At what biaxial strain in the (0001) plane does Ga2In2TeSe3 (P3m1) reach a density of 5.34 g/cm³, to within 0.01 g/cm³? Calculations with PET-OMat-S+D3(BJ) in UPET 0.3.1 can settle this. You can't pick an arbitrary value here. Runs are possible only at 0, +0.5, +1 and +1.5 %.

A first calculation at 0 % comes out at 5.38 g/cm³.
At this point the result is too high. The physics helps here: stretching a crystal usually lowers its density. So +1 % is the sensible next step, and it returns 5.31 g/cm³.
A linear estimate from the last two runs says about +0.57 %. So the next run is at +0.5 %, the nearest available, giving 5.34 g/cm³.
That is within the tolerance, so the search stops here.